### Selecting from crystals that contain ruthenium by mean nearest-neighbour distance

We look for a crystal among 12 crystals that contain ruthenium whose mean nearest-neighbour distance is 2.47 Å, to within 0.02 Å. Each candidate is calculated in turn with PET-OMat-S, using UPET. Known values of the mean atomic mass for the candidates are collected in this table.

```
candidate    structure  mean atomic mass (u)
Sr2RuO4         I4/mmm                    49
V7Ru            I4/mmm                    57
RuW7             P-4m2                   173
Y2Ru2SiGe       Pmn2_1                    80
TiTaCo3Ru3        P4mm                    89
FeRu2Pb        Heusler                   116
NiPdRuSi6         P3m1                    48
RuPbP2             R3m                    93
ScRuP            P-62m                    59
RuBC             P-6m2                    41
TiCoRu3Si10        R3m                    46
Co6NiRu             Pm                    64
```

Since earlier results for crystals that contain ruthenium show that a higher mean atomic mass mostly goes with a larger mean nearest-neighbour distance, the mean atomic mass serves as a guide in this search.

The first candidate is Sr2RuO4, and its mean nearest-neighbour distance comes out as 2.13 Å. That is below the target, so we choose FeRu2Pb, whose mean atomic mass of 116 u is higher. It gives 2.74 Å. From a linear estimate through the last two results, the target lies near a mean atomic mass of 86 u. The closest remaining candidate is TiTaCo3Ru3, at 89 u, which gives 2.59 Å. Following a straight line through the last two results, the target should lie near a mean atomic mass of 67 u. The closest remaining candidate, Co6NiRu at 64 u, gives 2.48 Å. It matches the target of 2.47 Å within the tolerance, and the search stops after four runs.